## Finding a given minimum direct gap among crystals of four elements

A minimum direct gap of 3.048 eV, within 0.200 eV, is sought among 13 crystals of four elements. The minimum direct gap of each candidate is obtained separately from an HSE06@PBE calculation in GPAW 26.7.0. The geometries are taken from an earlier relaxation carried out with PBEsol.

Already known for all of them, the mean atomic mass is shown in the following table.

| candidate | structure | mean atomic mass (u) |
|---|---|---|
| RbInH8N4 | P4/n | 18.9 |
| SrZnNF | P4/nmm | 46.5 |
| HfSi2GeO8 | Imm2 | 36.3 |
| AlB2SbP2 | I-4m2 | 38.7 |
| Li4TaAlO6 | Amm2 | 27.6 |
| ZnCdSn2O6 | R3 | 51.1 |
| Sr2LaNbO6 | Pmm2 | 50.3 |
| SrSnB2O6 | R-3 | 32.4 |
| Cd4Pb2Te3Se3 | P3m1 | 123.6 |
| Li2HgGeO4 | C222_1 | 43.9 |
| Al2Ga2Sb3P | Amm2 | 73.7 |
| Li6HS2I | C2 | 23.4 |
| Cd3Br2Cl2F2 | Fmmm | 67.3 |

For crystals of four elements, earlier calculations indicate that where the mean atomic mass is higher, the minimum direct gap is mostly smaller. This trend steers the search. The first candidate is SrZnNF, with a calculated minimum direct gap of 2.549 eV. As the result is too low, the search moves to a lower mean atomic mass and takes HfSi2GeO8 (36.3 u), which comes out at 4.572 eV. The last two results, taken on a straight line, point to a mean atomic mass of about 44.0 u, so Li2HgGeO4 is chosen, whose mean atomic mass of 43.9 u is closest among those left. It gives 3.018 eV. With this the result falls inside the tolerance, which identifies the crystal that was looked for.